At which share of As replaced by Sb does the Poisson's ratio of Be2SiSnAs4 (I-4) come to 0.242, within 0.001? Runs with PBEsol in VASP were made to find out. The set of settings was fixed in advance at 0, 25, 50, 75 and 100 %, so runs could be made at these values only.

A first run at 100 % gave 0.245. With the first run already at the end of the available settings and its result too high, only one side was left to search. The run at 75 % followed and gave 0.242. The value lay within the tolerance, which ended the search.